Setting the lattice parameter a of Ti (P6/mmm) through the choice of pressure

Question: at which pressure does the lattice parameter a of Ti (P6/mmm) reach 4.452 Å, within 0.007 Å? We answer it with calculations using PBEsol in VASP 6.6.1. The available settings are 0, 3, 6 and 12 GPa. There are no runs at any other setting.

First run, at 0 GPa: 4.507 Å. The value so far is too high. Since pressure usually shortens the lattice parameters, the next setting to try is 6 GPa, on the side that this points to. It gives 4.434 Å. Since the target lies between the values at 0 GPa and 6 GPa, we pick 3 GPa from that range. Result: 4.468 Å. 3 GPa and 6 GPa are neighbouring settings, and the target of 4.452 Å lies between their results. Neither result is within the tolerance, so no setting qualifies. The closest is 3 GPa, at 4.468 Å. A straight line between the two results reaches 4.452 Å at about 4.4 GPa.